Goal: find which of 11 crystals of space group I4_1/amd has a formation energy of -0.715 eV/atom, within 0.050 eV/atom. The formation energy is calculated for one candidate at a time with PBE in VASP. Each candidate and its mean nearest-neighbour distance, computed earlier:

| candidate | mean nearest-neighbour distance (Å) |
|---|---|
| SiGeO4 | 1.6832 |
| LaGe2 | 2.8027 |
| YAsO4 | 1.8200 |
| NaBiS2 | 2.8323 |
| TiNbN2 | 2.1377 |
| CaCu2O2 | 1.9454 |
| BiVO4 | 1.8445 |
| ScAgSe2 | 2.7209 |
| HfNbN2 | 2.2248 |
| ZrNbN2 | 2.2413 |
| SrSi2 | 2.6248 |

Guide for the choice: in earlier results for crystals of space group I4_1/amd, mean nearest-neighbour distance and formation energy mostly rise together, a larger mean nearest-neighbour distance with a higher formation energy.

The search begins with ZrNbN2, whose formation energy is -1.373 eV/atom.

That is below the target, so the next candidate should have a larger mean nearest-neighbour distance: ScAgSe2, whose mean nearest-neighbour distance is 2.7209 Å. It gives -1.024 eV/atom.

To raise the result, the next crystal has a larger mean nearest-neighbour distance: NaBiS2, at 2.8323 Å. Its calculation gives -0.722 eV/atom.

This is the crystal sought, and the search ends.